Which of 9 crystals of space group P3m1 reaches a band gap of 2.1 eV, within 0.1 eV? We answer by computing candidates in turn with MS0 in VASP 6.6.1.

The following table gives the known mean atomic mass for all candidates.

| candidate | mean atomic mass (u) |
|---|---|
| Zn2Cd2TeS3 | 72.42 |
| Zn2Hg2TeS3 | 94.47 |
| Al2InSb2As | 81.20 |
| AlB2SbP2 | 38.72 |
| GeSiC2 | 31.18 |
| GaB2SbP2 | 45.84 |
| Mg2Zn2TeS3 | 50.39 |
| InB2SbP2 | 53.36 |
| Al2InSb2P | 73.88 |

The choice of candidates follows a trend in earlier results for crystals of space group P3m1. There, a higher mean atomic mass mostly comes with a smaller band gap.

The first candidate is GaB2SbP2. Its band gap comes out as 0.7 eV.

This falls short of the target. The next candidate has a lower mean atomic mass. We choose GeSiC2, with 31.18 u, which yields 2.1 eV.

It matches 2.1 eV within the tolerance. The search ends after two runs.